The search covers 13 crystals of four elements and seeks a minimum direct gap of 4.724 eV, within 0.100 eV. Each step is one HSE06 calculation in VASP. The crystal structures were relaxed beforehand with PBEsol. Already known for every candidate is its mean atomic mass:

<table>
<tr><th>candidate</th><th>structure</th><th>mean atomic mass (u)</th></tr>
<tr><td>YSc2In3N6</td><td>P3m1</td><td>51</td></tr>
<tr><td>Al2Ga3SbAs4</td><td>R3m</td><td>68</td></tr>
<tr><td>BaZr2SnO6</td><td>Amm2</td><td>53</td></tr>
<tr><td>Sr2ScNbO6</td><td>P4/mmm</td><td>41</td></tr>
<tr><td>TiZn2GeO6</td><td>R3</td><td>35</td></tr>
<tr><td>HfTiN2F2</td><td>P-4m2</td><td>49</td></tr>
<tr><td>Ca3BPO3</td><td>P6_3/mmc</td><td>26</td></tr>
<tr><td>HfTiSn2O6</td><td>P4/mmm</td><td>56</td></tr>
<tr><td>La2LuYO6</td><td>Pm</td><td>64</td></tr>
<tr><td>Al2AgAuS4</td><td>P222_1</td><td>61</td></tr>
<tr><td>Al2InSbAs2</td><td>I-4m2</td><td>73</td></tr>
<tr><td>Sc2GaIn3N6</td><td>Cm</td><td>49</td></tr>
<tr><td>Zn3CdTe3Se</td><td>Pmm2</td><td>96</td></tr>
</table>

The choice uses a trend from earlier results for crystals of four elements: where the mean atomic mass is higher, the minimum direct gap is mostly smaller.

The first candidate is Al2Ga3SbAs4. Its minimum direct gap comes out as 0.634 eV. Since the value is too low, the next candidate has a lower mean atomic mass: TiZn2GeO6, with 35 u. Result: 4.698 eV. This matches the target of 4.724 eV, so this crystal is the one sought. The search ends after two runs.